**Finding the biaxial strain in the (001) plane at which NbGa2Ni9 (P4/mmm) has a given density**

Exercise: at which biaxial strain in the (001) plane does the density of NbGa2Ni9 (P4/mmm) reach 9.50 g/cm³, within 0.01 g/cm³? We answer this with calculations using PBEsol in VASP 6.6.1. Only the following settings can be computed: -2, -1, 0, +1 and +2 %.

The first run is at +1 %. It gives 9.28 g/cm³. The value so far is too low. We know that stretching a crystal usually lowers its density. So the next setting is 0 %, on the side this points to. It gives 9.35 g/cm³.

By a linear estimate, the target is reached at about -2.1 %. We take -2 %, the nearest setting. The run gives 9.50 g/cm³. This meets the target of 9.50 g/cm³ within the tolerance. The search took three runs.